The aim here is to find the pressure at which TiCo6SiGe5 (P6mm) has a volume per atom of 11.47 Å³, within 0.04 Å³, using LDA calculations in CP2K. The permitted settings are fixed at 0, 5, 10 and 15 GPa, and no other values can be requested.

The search begins with a run at 0 GPa. The result is 11.99 Å³. At this point the result is too high. It is known that pressure lowers the volume per atom, so the search moves to 10 GPa, obtaining 11.47 Å³. With this value inside the tolerance, the workflow finishes.